### Selecting from films with (100) faces by ionisation energy

Which of 12 films with (100) faces has an ionisation energy of 3.63 eV? A deviation of up to 0.20 eV is accepted. The ionisation energy is computed with r2SCAN in VASP, for one crystal after another. Before these calculations, the structures had been relaxed with PBEsol.

The following table lists the band gap of each candidate. These values come from earlier calculations.

| candidate | crystal structure | film | band gap (eV) |
|---|---|---|---|
| KMgBi(100) | – | 7 Å, K at the surface | 0.72 |
| Pb3Te2S(100) | I4/mmm | 11.1 Å | 0.22 |
| PdSeS(100) | Pca2_1 | 5.8 Å | 0.85 |
| GeO2(100) | P4_12_12 | 9.9 Å | 3.86 |
| GaIn4Sb5(100) | Imm2 | 9.1 Å | 0.90 |
| NaBiS2(100) | Fdd2 | 9.9 Å | 1.06 |
| ZnSiO3(100) | C2/m | 17.6 Å | 1.99 |
| SiGeSn(100) | Ima2 | 6.2 Å, H-capped | 1.43 |
| Li2CdSiO4(100) | C2/m | 19.2 Å | 2.29 |
| Hf2Ti2SeO7(100) | – | 8 Å, Se at the surface | 3.00 |
| HfSnS4(100) | P2_1 | 18.6 Å | 0.83 |
| Sr2Zn2SbAsF2(100) | – | 8 Å, Sb at the surface | 0.74 |

For films with (100) faces, earlier results show a trend. Where the band gap is larger, the ionisation energy is mostly higher. The choice of candidates follows this trend.

Candidate one is SiGeSn(100). It yields 4.77 eV.

The result lies above the target. The search moves to a smaller band gap. The next candidate is KMgBi(100), with 0.72 eV. It yields 3.73 eV.

This crystal meets the tolerance. The search among candidates is complete.